## Search among films that contain hafnium for a specified density of states near the Fermi level

From a set of 12 films that contain hafnium, a crystal with a density of states near the Fermi level of 0.52 states/eV per atom (tolerance 0.04 states/eV per atom) is sought. The calculations are carried out with PBEsol in VASP 6.6.1, for one candidate at a time.

The following table lists the mean nearest-neighbour distance of the candidates, taken from previous calculations.

| candidate | crystal structure | film | mean nearest-neighbour distance (Å) |
|---|---|---|---|
| Zr5HfAgAu2(100) | Fmm2 | 6.9 Å | 2.834 |
| Hf2Ag(001) | I4/mmm | 5.9 Å | 2.916 |
| HfN(110) | rock salt | 9.5 Å | 2.182 |
| ZrHfC2(100) | P4/nmm | 8.2 Å | 2.241 |
| HfTi3N2(010) | Amm2 | 10.4 Å | 2.064 |
| ZrHfN2(010) | C2/m | 6.4 Å | 2.143 |
| Hf2NbC3(001) | I4/mmm | 13.6 Å | 2.208 |
| HfCoNiSi2(010) | C2/m | 7.4 Å | 2.318 |
| HfCo(110) | CsCl type | 8.8 Å | 2.562 |
| HfNbCN(11-20) | P3m1 | 7.7 Å | 2.124 |
| HfNi(010) | Cmcm | 19.4 Å | 2.602 |
| ZrHf3Si4(100) | – | 14 Å, Zr at the surface | 2.550 |

Among films that contain hafnium, earlier results indicate that a larger mean nearest-neighbour distance mostly goes with a higher density of states near the Fermi level. The choice of candidates follows this trend.

Calculated first, HfCo(110) gives a density of states near the Fermi level of 0.68 states/eV per atom.

That is too high, so the next candidate has a smaller mean nearest-neighbour distance: ZrHf3Si4(100), at 2.550 Å. It gives 0.53 states/eV per atom.

This is close enough to the target of 0.52 states/eV per atom, and the search concludes with this crystal after two runs.